# Searching crystals of three elements for a target volume per atom

Sought: a crystal among 10 crystals of three elements with a volume per atom of 37.77 Å³, to within 0.60 Å³. Calculations use PBEsol in VASP, one candidate after another. The table gives the mean atomic mass, already known, for every candidate.

| candidate | mean atomic mass (u) |
|---|---|
| Ta2NiO6 (P4_2/mnm) | 57.40 |
| ReWO6 (Cmmm) | 58.26 |
| CrWO6 (P4cc) | 41.48 |
| ZrTiSi2 (Pmmm) | 48.82 |
| GeSn4Pb7 (Cm) | 166.49 |
| Re3Bi2S3 (P-62m) | 134.10 |
| AlMoN2 (Pmma) | 37.74 |
| CdSiAs2 (I-42d) | 72.58 |
| Hf2VRu (P4/mmm) | 127.25 |
| HfV2B6 (R-3m) | 38.36 |

The choice rests on earlier results for crystals of three elements, in which a higher mean atomic mass mostly comes with a larger volume per atom.

1. ReWO6 comes first. Its volume per atom is 14.88 Å³.
2. The value falls short, so the next candidate has a higher mean atomic mass: GeSn4Pb7 (166.49 u), giving 37.42 Å³.

It is therefore the crystal that was sought, and no further candidates need checking.